**Searching crystals of space group Im-3 for a target volume per atom**

PBE+U calculations in VASP 6.6.1, one candidate at a time, are used to find which of 14 crystals of space group Im-3 has a volume per atom of 11.0 Å³ to within 0.1 Å³.

Known mean atomic mass of each candidate:

| candidate | mean atomic mass (u) |
|---|---|
| BaCo3Ir4O12 | 63.7 |
| NaMn7O12 | 30.0 |
| Cr3Co4CuO12 | 32.4 |
| SrMn3Ni4O12 | 34.0 |
| NaCr7O12 | 28.9 |
| MgMn4Ni3O12 | 30.6 |
| SrCo3Ir4O12 | 61.3 |
| CaMn3Ni4O12 | 31.6 |
| SrCr4Cu3O12 | 33.9 |
| Mn4CdNi3O12 | 35.0 |
| BaMn3Cr4O12 | 35.1 |
| BaMn3Ni4O12 | 36.4 |
| TmAl4Ni3O12 | 32.2 |
| YFe3Ni4O12 | 34.2 |

The choice of candidates follows a trend seen earlier for crystals of space group Im-3. Those with a higher mean atomic mass mostly have a larger volume per atom.

Starting with Cr3Co4CuO12: 9.3 Å³. The result is too low. Moving to a higher mean atomic mass, BaCo3Ir4O12 at 63.7 u gives 11.2 Å³. Linear estimate: target near mean atomic mass 60.4 u. SrCo3Ir4O12, at 61.3 u, is closest among those left and gives 11.0 Å³. This crystal is the one that was looked for, and the search ends.